LaCo5 (P6/mmm): choice of biaxial strain in the (0001) plane for a target density

Question: which biaxial strain in the (0001) plane brings the density of LaCo5 (P6/mmm) to 8.454 g/cm³, within 0.020 g/cm³? Method: CHGNet 0.3.0 in the chgnet package. The settings that can be computed are -2, -1, 0, +1 and +2 %.

First run: 8.273 g/cm³ at 0 %.

So far the result is too low. Since stretching a crystal usually lowers its density, the search moves to −2 %. The value there is 8.446 g/cm³.

The search ends here, after two runs. The result is within the tolerance.